**Density of SiC (P3m1) as a function of biaxial strain in the (0001) plane**

This section determines the biaxial strain in the (0001) plane at which SiC (P3m1) has a density of 3.245 g/cm³, within 0.009 g/cm³, using MACE-MPA-0 in MACE 0.3.16. For this search, the permitted settings are -1.6, -0.8, 0, +0.8 and +1.6 % and no others.

Starting at +0.8 %, the calculation yields 3.108 g/cm³. It is known that stretching a crystal usually lowers its density. As the current value is too low, the next setting is −0.8 %, and it gives 3.197 g/cm³. The last two runs, joined by a straight line, point to about −1.66 %. Taking the nearest setting, −1.6 %, gives 3.243 g/cm³. Since the result falls within the tolerance of the target, the search ends.

Listed in the following table are all runs, in the order they were made.

<table>
<tr><th>strain (%)</th><th>density (g/cm³)</th></tr>
<tr><td>0.8</td><td>3.108</td></tr>
<tr><td>−0.8</td><td>3.197</td></tr>
<tr><td>−1.6</td><td>3.243</td></tr>
</table>